Among 15 crystals of space group P3m1 that contain nitrogen, we look for one with a formation energy of −0.679 eV/atom, to within 0.060 eV/atom. Each candidate is calculated in turn, with PBEsol in Quantum ESPRESSO 7.5.

Here is the volume per atom for each candidate, taken from earlier calculations.

| candidate | volume per atom (Å³) |
|---|---|
| AlIn4BN6 | 13.045 |
| Ti2WCN2 | 9.665 |
| GaInSb2N4 | 16.543 |
| In5BN6 | 13.915 |
| ZrHfAlN3 | 10.636 |
| AlB3As2N2 | 10.957 |
| In3Sb2N | 27.445 |
| Ta2NbVC2N2 | 10.416 |
| CrMo7N8 | 9.595 |
| GaSiCN | 10.767 |
| InPN2 | 14.400 |
| TaNbVN3 | 9.783 |
| YScGaN3 | 11.579 |
| AlAsN2 | 13.666 |
| Ta2CN | 13.273 |

We can use a trend from earlier results. For crystals of space group P3m1 that contain nitrogen, the formation energy is mostly higher where the volume per atom is larger.

Our first calculation, for GaSiCN, gives −0.477 eV/atom. Since the result is above the target, we pick CrMo7N8, with a smaller volume per atom of 9.595 Å³. Result: −0.639 eV/atom. So this is the crystal we wanted, and the search ends here.